Our task is to find, among 8 crystals of four elements, a crystal with a minimum direct gap of 5.0 eV, within 0.1 eV. Each candidate is calculated in turn with DD-RSH-CAM, using VASP 6.6.1. The geometries entering these calculations come from a prior relaxation with HSE06+D3.

For each candidate the mean atomic mass is already known, as the following table shows.

```
candidate,mean atomic mass (u)
AlSiPS (P3m1),29.5
AlSnPS (P3m1),52.2
H2C5S2N2 (P2_1/c),14.0
H4CSN2 (Pnma),9.5
H4SeCN2 (Pnma),15.4
TeH4CN2 (Pnma),21.5
H4CN2O (Pnma),7.5
AlGePS (P3m1),40.7
```

Since earlier results for crystals of four elements mostly pair a higher mean atomic mass with a smaller minimum direct gap, we can use the mean atomic mass to steer the search among these candidates.

For the first candidate, H4CN2O, the minimum direct gap comes to 9.4 eV. As the last result is too high, we pick AlSiPS, whose mean atomic mass of 29.5 u is higher, and find 3.0 eV. By a linear estimate from the last two results, the target should lie at a mean atomic mass of about 22.6 u. The candidate left that comes nearest is TeH4CN2, with 21.5 u, and its result is 5.0 eV. Since this is within the tolerance of the target, this crystal is the one we were looking for.